**Target volume per atom of MoP (WC type): search over pressure**

The pressure at which the volume per atom of MoP (WC type) comes to 14.31 Å³, within 0.01 Å³, is sought. Calculations were performed with SevenNet-0 in SevenNet. No settings other than 0, 1.5, 3 and 4.5 GPa were considered in the calculations.

A first run is made at 3 GPa. It gives 14.41 Å³. The next run used 4.5 GPa, which gave 14.31 Å³. This setting was chosen on the side indicated by physics, since pressure lowers the volume per atom and the preceding value was too high. The deviation from the target is within the tolerance. The search was therefore closed.